At which pressure does the minimum direct gap of KZnF3 (cubic perovskite) reach 6.4 eV, within 0.1 eV? Calculations with PBEsol in VASP 6.6.1 answer this. Only the values 0, 3, 6 and 12 GPa can be sampled in the calculations.

The starting point is 0 GPa. It gives 5.4 eV.

Run one used the outermost setting, and the value came out too low. The remaining settings are all on one side. The search moved to 6 GPa. This run gave 6.0 eV.

A straight line through the last two runs reaches the target at about 10.0 GPa. The nearest available setting is 12 GPa, which gives 6.4 eV.

This is within the tolerance of the target. The search ends here.